**Which biaxial strain in the (001) plane brings the minimum optical phonon frequency of AlN (zinc blende) to a set value?**

The task is to find the biaxial strain in the (001) plane at which AlN (zinc blende) has a minimum optical phonon frequency of 623 cm⁻¹, within 2 cm⁻¹. Calculations with PBE in the unnamed code provide the answer. Only the settings -1.6, -0.8, +0.8 and +1.6 % are available for runs.

At +1.6 %, the first calculation yields 612 cm⁻¹. The first value is too low, and the setting behind it already lies at the edge of the range. The remaining candidates all lie on one side, and −0.8 % comes next. It yields 640 cm⁻¹. The last two runs, joined by a straight line, suggest about +0.66 %. The closest available choice is +0.8 %, and it yields 624 cm⁻¹. The value is within the tolerance, and the search ends after three runs.